## Worked exercise: screening crystals of space group R3c that contain oxygen for a given band gap

The exercise asked which of 10 crystals of space group R3c that contain oxygen had a band gap of 1.7 eV, within 0.2 eV. The band gap was calculated with SCAN in VASP, one candidate at a time. The structures used here had first been relaxed with a different method, r2SCAN. The mean atomic mass of each candidate was already known and was listed in the table below.

| candidate | mean atomic mass (u) |
|---|---|
| MgTiO3 | 24.0 |
| BiFeO3 | 62.6 |
| AlFeO3 | 26.2 |
| AgNbO3 | 49.8 |
| ScAlO3 | 24.0 |
| ZnGeO3 | 37.2 |
| GaFeO3 | 34.7 |
| InFeO3 | 43.7 |
| MgSiO3 | 20.1 |
| MgZrO3 | 32.7 |

For crystals of space group R3c that contain oxygen, earlier results indicated that a higher mean atomic mass mostly went with a smaller band gap. We used this to choose among the candidates.

For the first candidate, ZnGeO3, the calculation gave 2.3 eV.

The last value exceeded the target, so AgNbO3, with its higher mean atomic mass of 49.8 u, was calculated next, giving 2.3 eV.

Being too high, the result led to the choice of BiFeO3, a crystal with a higher mean atomic mass of 62.6 u, which yielded 1.8 eV.

With the value inside the tolerance around the target of 1.7 eV, this crystal was the answer, found after three runs.